### Finding the thickness of a hydrogen-capped film with (111) faces that gives Si (diamond) a chosen electron affinity

Using LDA in CP2K, we will search for the thickness of a hydrogen-capped film with (111) faces at which the electron affinity of Si (diamond) comes to 3.68 eV, allowing a deviation of 0.01 eV. For this question, the allowed settings are 9.4, 12.6, 15.7 and 18.8 Å. A run at any other setting is not possible.

Starting at 18.8 Å, the result is 3.86 eV. The first run already used a setting at the end of the range, and its value came out too high. That leaves only the settings on one side of it, so the next run uses 15.7 Å. It gives 3.82 eV. The last step went the right way but not far enough, so we go further, to 12.6 Å. This gives 3.77 eV. The direction was right, yet the step was too small. Going on to 9.4 Å gives 3.68 eV. That is within the tolerance of the target, so the search is finished.

The table below lists every run described above, in the order in which it was made.

| thickness (Å) | electron affinity (eV) |
|---|---|
| 18.8 | 3.86 |
| 15.7 | 3.82 |
| 12.6 | 3.77 |
| 9.4 | 3.68 |